The task is to find the biaxial strain in the (0001) plane at which the density of Ga3In4As7 (R3m) reaches 5.690 g/cm³, within 0.020 g/cm³. Calculations with PBEsol in the unnamed code answer it. Settings are fixed in advance. They are -3, -2, -1 and 0 %, and runs are possible at these only.

A first calculation at 0 % gives 5.478 g/cm³. The value so far is too low. It is known that stretching a crystal usually lowers its density. The next setting is therefore -2 %. It gives 5.637 g/cm³. The last two runs suggest, on a straight line, a setting of about -2.7 %. The nearest available one is -3 %. At -3 %, the value is 5.720 g/cm³. -3 % and -2 % are neighbouring settings. The target of 5.690 g/cm³ lies between their results. Neither result is within the tolerance. The closest is -3 %, at 5.720 g/cm³. A straight line between the two results reaches the target at about -2.6 %.

The runs above are summarized in the table below. They are listed in the sequence in which they were run.

\begin{tabular}{lr}
\hline
strain (\%) & density (g/cm³) \\
\hline
0 & 5.478 \\
-2 & 5.637 \\
-3 & 5.720 \\
\hline
\end{tabular}